SnS2 (I-42d): setting the band gap by thickness of a film with (110) faces

At which thickness of a film with (110) faces does the band gap of SnS2 (I-42d) reach 2.55 eV, within 0.01 eV? Calculations with HSE06@PBE in GPAW answer this. Relaxation of the structures had been done with PBE ahead of these runs. Runs are possible only at 8.7, 10.9, 13 and 15.2 Å.

A first calculation at 13 Å returns 2.51 eV. With the value below target and no direction yet known, a run at 10.9 Å follows and yields 2.55 eV. The target of 2.55 eV is met within the tolerance, and the search is complete after two runs.